The goal is a volume per atom of 20.37 Å³, within 0.04 Å³, for Si3Ge (Pmn2_1), and the setting we vary is the biaxial strain in the (001) plane. All runs use PBEsol in GPAW. The settings open to us are -1.5, -0.75, 0, +0.75 and +1.5 %, and no runs are possible in between.

At +1.5 %, the first calculation yields 21.14 Å³. Our current value is too high. Physics points the way here: stretching a crystal usually gives it more volume. Following that, we moved to +0.75 % and obtained 20.96 Å³.

From a straight line through the previous two points, the target should lie at roughly −1.71 %. Running at the nearest setting, −1.5 %, gives 20.39 Å³. This lies within the tolerance of the target, so the search ends here, after three runs.

The table below lists every run described above, in the order they were carried out.

```
strain (%)  volume per atom (Å³)
1.5                        21.14
0.75                       20.96
−1.5                       20.39
```